### Finding the shear strain between [001] and [110] that sets the minimum direct gap of CaSe (rock salt)

The question is at which shear strain between [001] and [110] the minimum direct gap of CaSe (rock salt) reaches 3.388 eV, within 0.007 eV. Calculations with r2SCAN in GPAW 26.7.0 answer it. Runs are available only at 0, +1.12, +2.25 and +3.38 %.

Starting at 0 %, the calculation gives 3.479 eV. The starting setting was the most extreme one available. Its value exceeded the target. Settings on the far side do not exist, so the search moved the other way. With +1.12 %, the value is 3.446 eV. A straight line through the last two results meets the target near +3.1 %. The run at +3.38 % gives 3.375 eV. The runs at +1.12 % and +3.38 % lie on either side of the target. The next setting, +2.25 %, lies between them. The result is 3.411 eV. No setting meets the target of 3.388 eV. The two neighbouring settings +2.25 % and +3.38 % give results on either side of it. Both miss the tolerance. The best available setting is +3.38 %, which gives 3.375 eV. Linear interpolation puts the target near +3.0 %.